Using MACE and MACE-MPA-0, the volume per atom is calculated for candidates from a set of 16 crystals of space group Imm2 that contain oxygen, one at a time, until a value within 0.20 Å³ of 13.95 Å³ is found.

Candidates and their known mean atomic mass:

```
candidate     mean atomic mass (u)
ZrSiGeSnO8                      37
Mg2ZnCdO4                       36
BaCaNb2O6                       46
GeSnO4                          43
HfNbSiO6                        44
ZnAl2Ga2CdO8                    36
BaZrAl2O6                       38
Zn3Cd2O5                        50
Mg2ZnHgO4                       47
MgZn3CoO5                       36
Al4AgAu3O8                      58
MgZnCdO3                        42
ZrHfTiSiO8                      39
BaSrRu2O6                       52
BaCaSn2O6                       51
ZnCd3O4                         58
```

Earlier results for crystals of space group Imm2 that contain oxygen show that those with a higher mean atomic mass mostly have a larger volume per atom. This guides the choice of candidates.

Candidate 1: ZrSiGeSnO8. Calculated volume per atom: 10.94 Å³.

Since the value falls short of the target, the search moves to a higher mean atomic mass. BaCaSn2O6, at 51 u, gives 13.87 Å³.

The result agrees with the target of 13.95 Å³ within the tolerance. This crystal is therefore the one sought, found after two runs.